This search covers 11 crystals that contain titanium and looks for a Debye temperature of 478.23 K within 10.00 K, using PET-OMAD-S as implemented in UPET for one candidate after another.

Before starting, it helps to have the volume per atom of each candidate at hand. These values come from earlier calculations:

| candidate | structure | volume per atom (Å³) |
|---|---|---|
| Ti2NbRu3 | Cmmm | 14.603 |
| TiWN2 | P-6m2 | 9.749 |
| ZrTi2NbSi8 | Pm | 14.688 |
| TiWC | I-4m2 | 12.572 |
| TiTaNb2C2 | P3m1 | 13.510 |
| TiMoSiGe | P3m1 | 15.175 |
| Hf2TiMoN4 | R3m | 10.495 |
| TiNiSi | Pnma | 12.805 |
| ScTi3N4 | Pm-3m | 9.653 |
| TiRuCN | R3m | 9.793 |
| HfTiNbN3 | P3m1 | 10.417 |

To pick candidates we lean on earlier results for crystals that contain titanium: those with a larger volume per atom mostly have a lower Debye temperature. Our first calculation is for TiRuCN: 509.24 K. Above target, so we go to HfTiNbN3, whose volume per atom is larger at 10.417 Å³. Result: 584.63 K. This goes against our rule of thumb: HfTiNbN3 took us away from the target. So the volume per atom is only a rough guide, and the search goes on. To bring the value down we choose a larger volume per atom: TiWC has 12.572 Å³ and gives 414.06 K. The result is below the target. We move to a smaller volume per atom and pick Hf2TiMoN4 (10.495 Å³), which gives 482.57 K. That is within the tolerance, so this is the crystal we were looking for.